The task: among 10 crystals of space group Immm, find one with a formation energy of -2.37 eV/atom, within 0.06 eV/atom. Each candidate is calculated in turn with PBEsol in ABINIT.

Below is the mean nearest-neighbour distance of each candidate, taken from earlier calculations.

\begin{tabular}{lr}
\hline
candidate & mean nearest-neighbour distance (Å) \\
\hline
WGe3O8 & 1.924 \\
Y2In3N5 & 2.343 \\
Hf3TiO8 & 2.006 \\
W3GeO8 & 1.924 \\
Y2Ga3N5 & 2.172 \\
K2ZnO2 & 2.253 \\
Ca2MgS3 & 2.694 \\
HfSiSn2O8 & 1.908 \\
Sc3In2N5 & 2.243 \\
Y2Al3N5 & 2.127 \\
\hline
\end{tabular}

A rule from earlier results applies to crystals of space group Immm. Those with a larger mean nearest-neighbour distance mostly have a higher formation energy. So the mean nearest-neighbour distance guides the choice.

First up: W3GeO8, with a formation energy of -1.82 eV/atom. Above target, so the search turns to a smaller mean nearest-neighbour distance. HfSiSn2O8 has 1.908 Å and gives -2.34 eV/atom. That is close enough to -2.37 eV/atom. The search ends after two runs.